## Search among crystals that contain lutetium for a target mean nearest-neighbour distance

The aim is to find, among 12 crystals that contain lutetium, a crystal whose mean nearest-neighbour distance is 2.52 Å within 0.04 Å. Each candidate is calculated in turn with r2SCAN in VASP 6.6.1.

The table gives the known mean atomic mass for every candidate.

```
candidate          mean atomic mass (u)
LuYZrTa (Pmm2)                   134.01
LuRu2Si2 (I4/mmm)                 86.66
Lu3InO6 (Pm)                      73.57
LuTaS2 (P-6m2)                   105.01
LuF3 (ReO3 type)                  57.99
LuScO3 (P2_1/m)                   53.58
Lu5Sc3Te (P-62m)                 126.37
LuScAlInO6 (R3)                   45.77
Lu3ScOs8 (P3m1)                  174.31
Lu2ScInN4 (I-4m2)                 70.72
LuScTi2O7 (C2/m)                  38.88
Lu2Te3 (R-3c)                    146.55
```

Earlier results for crystals that contain lutetium show that those with a higher mean atomic mass mostly have a larger mean nearest-neighbour distance. This guides the choice among the candidates. Candidate 1 is LuScO3. Its mean nearest-neighbour distance is 2.10 Å. This result is too low, so the next candidate should have a higher mean atomic mass. It is LuTaS2, with a mean atomic mass of 105.01 u, and gives 2.54 Å. The result agrees with the target of 2.52 Å within the tolerance. This crystal is the one looked for.